### Target effective electron mass among crystals that contain oxygen

Which of 9 crystals that contain oxygen has an effective electron mass of 0.191 mₑ, within 0.010 mₑ? The effective electron mass is calculated with PBEsol+D3 in SIESTA, one candidate at a time. All calculations use structures relaxed earlier with PBEsol. The table lists the band gap of each candidate, as obtained in earlier calculations.

\begin{tabular}{lrr}
\hline
candidate & structure & band gap (eV) \\
\hline
Si2GeSnO8 & Cmm2 & 2.19 \\
LaAl2BiO6 & P4/nbm & 2.88 \\
MgZn5O6 & P31m & 1.28 \\
SiGeSn2O8 & I-4 & 1.41 \\
LaAlO3 & cubic perovskite & 3.42 \\
Sn2CO6 & C222 & 1.63 \\
SiGe2SnO8 & Immm & 1.71 \\
AlInO3 & R3c & 2.44 \\
Sr6Li2SbAsO12 & R-3 & 2.99 \\
\hline
\end{tabular}

Among crystals that contain oxygen, those with a larger band gap have mostly had a larger effective electron mass in earlier results, and the choice of candidates follows this. First candidate: SiGe2SnO8, giving 0.253 mₑ. This is too high, so a crystal with a smaller band gap comes next: SiGeSn2O8, with 1.41 eV. It gives 0.198 mₑ. With the result inside the tolerance of the target, this crystal is the one sought. The search took two runs.